This page records a search among 11 crystals of space group P3m1 for a minimum optical phonon frequency of 53.45 cm⁻¹ (tolerance 4.00 cm⁻¹). Calculations were done one by one with r2SCAN in the unnamed code.

From earlier calculations I have the bulk modulus for every candidate:

| candidate | bulk modulus (GPa) |
|---|---|
| Mg2ZnCdO4 | 122.70 |
| Sc3GaAs4 | 59.82 |
| HfAl2W3C2 | 203.87 |
| TiAl2W3C2 | 200.85 |
| Si5Sn | 82.62 |
| TaNbN | 269.18 |
| Mg6TeSe5 | 46.83 |
| Si7Ge5 | 86.43 |
| NbMoSi | 175.10 |
| AlGaBN3 | 232.33 |
| TiWC | 257.37 |

The choice follows a trend seen earlier among crystals of space group P3m1, where a higher bulk modulus mostly goes with a higher minimum optical phonon frequency.

First candidate: Sc3GaAs4, with 44.96 cm⁻¹. To bring the value up I chose Si7Ge5, with a higher bulk modulus (86.43 GPa). It gives 52.44 cm⁻¹. That matches the target of 53.45 cm⁻¹ within the tolerance, so this crystal is the one, found after two runs.